### Finding the share of Pb replaced by Si that gives ZnPbCl6 (single layer) a target electron affinity

The electron affinity of ZnPbCl6 (single layer) depends on the share of Pb replaced by Si, and the task is to find the setting at which it equals 6.226 eV within 0.003 eV. All calculations use r2SCAN in VASP. Only the settings 0, 33.3, 66.7 and 100 % are available for the runs.

The first calculation, at 0 %, gives 6.233 eV. With the first run at an extreme setting and its value too high, all remaining choices lay on one side. Of these, 66.7 % was taken next. Its result was 6.182 eV. The target is enclosed by the runs at 0 % and 66.7 %. A calculation at 33.3 %, which lies between them, gives 6.225 eV. This result lies close enough to the target, so no further runs are needed. If the results are interpolated, the setting for exactly 6.226 eV comes out at roughly 29.1 %.